We calculate the effective electron mass of 11 crystals of space group Cm that contain sulfur one by one with PBEsol in SIESTA until one reaches 0.13 mₑ within 0.01 mₑ.

Previous calculations already determine the band gap for every candidate, which the table summarises.

| candidate | band gap (eV) |
|---|---|
| Zn6Cd2SeS7 | 1.65 |
| Li4Sn2SO5 | 1.88 |
| Zn2Cd2HgSe4S | 0.46 |
| Mg5HgSe5S | 1.71 |
| Zn5CdSe2S4 | 1.45 |
| Al3GaTe2S4 | 1.80 |
| Mg5HgTeSe4S | 1.46 |
| Zn6Te3SeS2 | 1.03 |
| MnCdSeS | 1.12 |
| Zn5CdTeSeS4 | 1.00 |
| Mg5HgTe3Se2S | 1.47 |

Earlier results for crystals of space group Cm that contain sulfur show that those with a larger band gap mostly have a larger effective electron mass. This guides the choice of candidates.

The search starts at Zn2Cd2HgSe4S, whose effective electron mass is 0.06 mₑ. The result is too low. A larger band gap points to Zn5CdTeSeS4, with 1.00 eV, and the calculation gives 0.13 mₑ. The value lies within the tolerance, so this is the crystal in question and no further candidates need checking.